Cd3Te2Se (Imm2): pressure required for a specified minimum direct gap

The task is to find the pressure at which the minimum direct gap of Cd3Te2Se (Imm2) reaches 0.681 eV, within 0.020 eV. Each run is a PBEsol calculation in GPAW. The workflow accepts 0, 2, 4 and 8 GPa as settings and no others.

The first run, at 0 GPa, gives 0.495 eV. With the first run at an end of the range and its value too low, only one direction is left to explore. The workflow continues with 4 GPa: 0.671 eV. That lies within the tolerance, which ends the search.